This search targets a minimum direct gap of 2.05 eV, within 0.10 eV, among 13 crystals of three elements. Each candidate is calculated separately with SCAN in GPAW. The structures used here were obtained from an earlier relaxation with PBEsol.

The following table gives the known mean atomic mass of every candidate.

| candidate | structure | mean atomic mass (u) |
|---|---|---|
| GaIn3N4 | P-4m2 | 58.8 |
| AlInP2 | P-4m2 | 50.9 |
| Be4TeO7 | F-43m | 23.0 |
| MgZnO2 | Pmn2_1 | 30.4 |
| Si14GeSn | P-42m | 36.5 |
| GaInP2 | P3m1 | 61.6 |
| Li3BN2 | I4_1/amd | 9.9 |
| TaCoSn | half-Heusler | 119.5 |
| HfSn2O6 | I4/mmm | 56.9 |
| GaAl3N4 | P-43m | 25.8 |
| MgZnO2 | Pmc2_1 | 30.4 |
| KZnAs | P6_3/mmc | 59.8 |
| GaAlSb2 | P-4m2 | 85.1 |

Prior data on crystals of three elements link a higher mean atomic mass with a smaller minimum direct gap in most cases. This relation directs the search. For HfSn2O6, the first candidate, the minimum direct gap comes out as 1.61 eV. The result falls short of the target. We turn to AlInP2, whose mean atomic mass is lower at 50.9 u, and obtain 2.11 eV. After two runs, this crystal is identified as the one sought.